**The pressure that gives InTlSe2 (I4/mcm) a chosen Debye temperature**

At what pressure does the Debye temperature of InTlSe2 (I4/mcm) come to 171.6 K, within a tolerance of 2.0 K? Calculations with PBEsol in VASP are used to find out. For this question the available runs cover 0, 1.5, 3, 4.5 and 6 GPa only.

The first run, at 6 GPa, gives 204.1 K. Too high at the extreme setting, so the next run moves inward. At 4.5 GPa the result is 196.2 K.

A straight line through the last two runs reaches the target at about -0.2 GPa. The nearest available setting is 0 GPa, which gives 157.5 K. By a linear estimate from the last two runs, the target should lie near 1.6 GPa. Using the closest available setting, 1.5 GPa, gives 172.6 K. With this the result falls inside the tolerance, so no further runs are needed.